The question is which biaxial strain in the (0001) plane brings the band gap of SnS2 (CdI2 type) to 1.086 eV, within 0.009 eV. Calculations with LDA in ABINIT answer it. The set of possible settings is limited to -2.4, -1.6, -0.8 and 0 %.

Starting at 0 % yields 0.990 eV. The first setting lay at the edge of the range. The resulting value was too low. The search could only continue in one direction. It continued with -1.6 %. The value there is 1.163 eV.

The linear estimate from the last two runs is about -0.89 %. The closest setting on offer is -0.8 %. The result is 1.081 eV. This is close enough to 1.086 eV. The search is complete.